Suppose we need the band gap of MgSnO2 (Pm) to be 0.981 eV, within 0.020 eV. Calculations with PBE+D3(BJ) in VASP tell us which pressure achieves this. Calculations are available only at the following settings: 0, 2.5, 5 and 7.5 GPa.

We begin at 0 GPa and obtain 1.334 eV.

Starting at the limit of the range, the first run gave too high a value. The remaining settings all lie on one side of it. Of these, 5 GPa comes next. Its run gives 0.969 eV. Since this agrees with 0.981 eV within the tolerance, the search is complete after two runs.